Here the target is an in-plane stress of 4.8 GPa for NiPt (P3m1), within 0.5 GPa, and the quantity we vary is the biaxial strain in the (11-20) plane. Calculations are done with MEAM in LAMMPS. Keep in mind that calculations are available only at -1.6, -0.8, +0.8 and +1.6 %, so the answer has to be one of these settings.

The calculation at +0.8 % comes out at 2.6 GPa. So far the result is too low. Recall that more stretching needs more tensile stress. Following that, we try +1.6 % next and obtain 5.0 GPa. This is within the tolerance, so the search stops here.